Matching a wanted density within a set of crystals of space group P-6m2

In this section, 12 crystals of space group P-6m2 were searched for one with a density of 11.975 g/cm³ to within 0.200 g/cm³. The runs were made one after another with r2SCAN in VASP. Already known for all candidates was the mean atomic mass, as shown in the following table.

```
candidate  mean atomic mass (u)
InCuAu                    125.1
Co4PtGe                    83.9
Cd3BiAs2N                 101.4
Be3AlBi2P                  71.9
TaVPC                      68.7
CrBC                       24.9
Ti9Nb                      52.4
V5W2N7                     51.5
TaNb2N3                    68.1
HfNbC2                     73.9
ScAuSi                     90.0
KSr2AsCl2                  60.0
```

Among crystals of space group P-6m2, a higher mean atomic mass had mostly gone with a higher density in earlier results. The choice of candidates followed this trend.

The first candidate was Cd3BiAs2N, whose density came out at 6.357 g/cm³.

Too low a value led to InCuAu, whose mean atomic mass of 125.1 u was higher. The calculation gave 11.979 g/cm³.

The crystal examined last was accordingly the one being looked for.